The volume per atom of NaLiSiH6 (F-43m) is to be brought to 9.817 Å³, within 0.004 Å³, by adjusting the strain along [111] under uniaxial stress. All runs use PBE in VASP. Calculations are available only at the following settings: -0.5, 0, +0.5 and +1 %.

The first run, at 0 %, gives 9.761 Å³. At this stage the result is too low. It is known that stretching a crystal usually gives it more volume. The search therefore moves to +0.5 %, where the value is 9.790 Å³. A linear estimate from the last two results places the target near +0.97 %. At +1 %, the closest setting available, the value is 9.819 Å³. This meets the target within the tolerance. The search concludes after three runs.